At which strain along [11-20] under uniaxial stress does the volume per atom of TaW2SnS8 (P3m1) come to 19.47 Å³, within 0.02 Å³? Calculations with rev-vdW-DF2 in VASP 6.6.1 are used to answer this. The available settings are limited to 0, +1, +2 and +3 %.

Starting at 0 %, the result is 19.29 Å³. The last result is too low. Given that stretching a crystal usually gives it more volume, the search moves to +2 %. This setting yields 19.51 Å³. Since the results at 0 % and +2 % bracket the target, +1 % is chosen next and gives 19.40 Å³. The search ends without a setting inside the tolerance. Of the two neighbours +1 % and +2 %, which bracket 19.47 Å³, the closer result comes from +2 %, with 19.51 Å³. Interpolating linearly between them gives about +1.6 %.